Finding the pressure at which CaGeH2O4 (I-42d) reaches a given mean nearest-neighbour distance

In this exercise we look for the pressure at which CaGeH2O4 (I-42d) has a mean nearest-neighbour distance of 1.4094 Å, within 0.0010 Å. The calculations are done with PBEsol in VASP 6.6.1. We are restricted to the settings 0, 3, 6 and 9 GPa, and no other runs can be performed.

A first calculation at 0 GPa yields 1.4325 Å. At this stage the value is too high. It is known that pressure usually brings the atoms closer together, and so the setting 3 GPa should bring the value closer to the target. The run gives 1.4241 Å. If the last two results are joined by a straight line, the target falls at about 8.2 GPa. We calculate at 9 GPa, the available setting nearest to it, and get 1.4100 Å. That is close enough to 1.4094 Å to meet the tolerance, and the search is therefore finished.